Locating a target minimum direct gap within a set of crystals of space group I4_1/amd

Calculations with the unnamed code at the PBEsol level were carried out candidate by candidate to find which of 10 crystals of space group I4_1/amd has a minimum direct gap of 2.93 eV within 0.09 eV.

Table entries below give the formation energy of each candidate as known from earlier calculations.

| candidate | formation energy (eV/atom) |
|---|---|
| TaGaO4 | -2.405 |
| SrAg2O2 | -1.168 |
| HfSiS4 | -1.060 |
| CaCr2O4 | -2.284 |
| YVO4 | -3.097 |
| ZrO2 | -3.472 |
| MgCr2O4 | -2.243 |
| CaAg2O2 | -1.156 |
| BaAg2O2 | -1.164 |
| ZnAg2O4 | -0.379 |

Since earlier results for crystals of space group I4_1/amd show that a higher formation energy mostly goes with a smaller minimum direct gap, the candidates are chosen with this in mind.

1. The first candidate is BaAg2O2, with a calculated minimum direct gap of 1.88 eV.
2. Since the result falls short of the target, we moved to a lower formation energy and calculated MgCr2O4 (-2.243 eV/atom), obtaining 1.38 eV.
3. For MgCr2O4, the result moved away from the target rather than toward it, indicating that more than the formation energy is at play. As the result is too low, ZrO2 was taken next because of its lower formation energy, -3.472 eV/atom, and it gives 4.11 eV.
4. On a linear estimate from the two most recent results, the target corresponds to a formation energy near -2.941 eV/atom. The closest remaining candidate is YVO4, at -3.097 eV/atom. Its result is 2.93 eV.

Since this lies within the tolerance, this crystal is the one that was looked for, and four runs were needed in all.